## Screening crystals that contain magnesium for a target minimum direct gap

The task was to identify which of 8 crystals that contain magnesium has a minimum direct gap of 3.59 eV within 0.20 eV. The minimum direct gap was computed successively for individual candidates with LDA in VASP. The structures entering these calculations had been optimized with PBE.

The following table gives the known mean atomic mass of each candidate.

| candidate | mean atomic mass (u) |
|---|---|
| Cs2Mg3SeN2 (P6/mmm) | 56 |
| MgSiO3 (R3c) | 20 |
| MgHfZnSe4 (C2/m) | 83 |
| MgTiO3 (I4/mcm) | 24 |
| MgTe (zinc blende) | 76 |
| MgWO4 (I4_1/amd) | 45 |
| K2MgF4 (I4/mmm) | 25 |
| MgCO3 (R-3c) | 17 |

Earlier results for crystals that contain magnesium show that those with a higher mean atomic mass mostly have a smaller minimum direct gap. This trend was used to guide the choice among the candidates.

1. For MgCO3, the first candidate, the calculation yields 5.50 eV.
2. The value lies above the target. The next candidate, MgWO4, has a higher mean atomic mass of 45 u and gives 4.40 eV.
3. With the value above the target, the search moved to Cs2Mg3SeN2, a crystal with a higher mean atomic mass (56 u), which gives 0.18 eV.

With the target set at 3.59 eV, the search did not yield a matching crystal. The rule applied throughout, together with the results obtained, constrains the mean atomic mass of the wanted crystal to lie between 45 u and 56 u. None of the candidates not yet examined falls in this window, and the best approximation remains MgWO4, with 4.40 eV.